For W (bcc), the biaxial strain in the (001) plane giving a basal-plane phonon-limited resistivity at 300 K of 6.71 μΩ cm, with a tolerance of 0.10 μΩ cm, was searched for. The calculations were carried out at the PBEsol level using the unnamed plane-wave code. Runs are available at -3, -1.5, +1.5 and +3 % only.

The search was started at -3 %. The result was 4.74 μΩ cm. A value below the target was obtained in the first run, which used a setting at one end of the range. The search is therefore continued on the one remaining side, with -1.5 %. The result is 4.81 μΩ cm. The previous change proved too small. Proceeding in the same direction, a run at +3 % was carried out and yielded 6.75 μΩ cm. The tolerance is met, and the search is concluded with three runs in total.

A record of the runs, in the order in which they were made, is given below.

```
strain (%)  basal-plane phonon-limited resistivity at 300 K (μΩ cm)
-3                                                             4.74
-1.5                                                           4.81
3                                                              6.75
```